For Hf2S (P6_3/mmc), the volume per atom depends on the pressure. The aim is a volume per atom of 19.1 Å³, within 0.1 Å³. We calculate it with PBE in CP2K 2026.2. Runs are possible at 0, 4, 8 and 12 GPa, and at no other setting.

A first calculation at 12 GPa yields 18.0 Å³. So far the result is too low. It is known that pressure lowers the volume per atom. The search therefore moves to 8 GPa. The value there is 18.5 Å³. A linear estimate from the last two results points to about 3.2 GPa. We take the closest setting, 4 GPa, and obtain 18.9 Å³. The value approached the target without reaching it. We therefore go on to 0 GPa, which yields 19.5 Å³. Neither 0 GPa nor 4 GPa gives a result within the tolerance, although the target of 19.1 Å³ lies between them. No other setting lies in between. The closest result is 18.9 Å³, from 4 GPa. A straight line between the two points meets the target near 2.7 GPa.